The aim here is to find the thickness of a film with (11-20) faces at which GaAlAs2 (P3m1) has an ionisation energy of 5.413 eV, within 0.008 eV, using PBEsol calculations in GPAW. Calculations can be carried out only at 4, 6, 8 and 10 Å, so any answer is restricted to these settings.

At 4 Å, the initial run yields 5.664 eV.

The first run used a setting at the end of the available range, and its result was too high. Only settings on one side therefore remain, and the next to try is 6 Å, which gives 5.409 eV. The result is close enough to 5.413 eV, and the search stops here after two runs.